## Choice of thickness of a film with (001) faces for a target mean nearest-neighbour distance of RuO2 (rutile)

The aim is to find the thickness of a film with (001) faces at which the mean nearest-neighbour distance of RuO2 (rutile) reaches 1.927 Å, within 0.003 Å. Calculations with SevenNet-l3i5 in SevenNet are used. The available settings are limited to 6.2, 10.8, 15.5 and 20.1 Å.

The run at 20.1 Å comes first and gives 1.945 Å. With the value of the first run too high at the extreme setting, the search can proceed in one direction only. It continues with 15.5 Å, giving 1.939 Å. The step was too small. Going further, to 10.8 Å, gives 1.927 Å. The result meets the target of 1.927 Å within tolerance, so the search stops here, after three runs.